SiC (zinc blende): maximum zone-centre phonon frequency without LO shift as a function of biaxial strain in the (110) plane

This entry seeks the biaxial strain in the (110) plane at which SiC (zinc blende) has a maximum zone-centre phonon frequency without LO shift of 774 cm⁻¹. A deviation of 4 cm⁻¹ is accepted. The runs use PBEsol in VASP. Each run must use one of the settings -3, -1.5, 0, +1.5 and +3 %.

The search starts at 0 %. The value there is 786 cm⁻¹. The value is too high. One run gives no direction. The second run, at -1.5 %, yields 820 cm⁻¹. The value moved away from the target. A run at +1.5 %, on the other side, is made next. Its result is 774 cm⁻¹. This lies within the tolerance, and the search ends.

Every run is listed in the table that follows. The rows keep the order in which the runs were made.

```
strain (%)  max. phonon at Γ, no LO shift (cm⁻¹)
0                                            786
-1.5                                         820
1.5                                          774
```